Using MACE 0.3.16 with MACE-MPA-0, we search for the strain along [111] under uniaxial stress at which the mean nearest-neighbour distance of ZrCu (CsCl type) equals 2.8261 Å to within 0.0009 Å. Only the following settings can be computed: 0, +1.5, +3 and +4.5 %.

At 0 %, the first calculation yields 2.8330 Å.
Too high at the first, end-of-range setting. That leaves settings on one side only. The next, +1.5 %, gives 2.8267 Å.
That lies close enough to the target of 2.8261 Å, and the search is complete after two runs.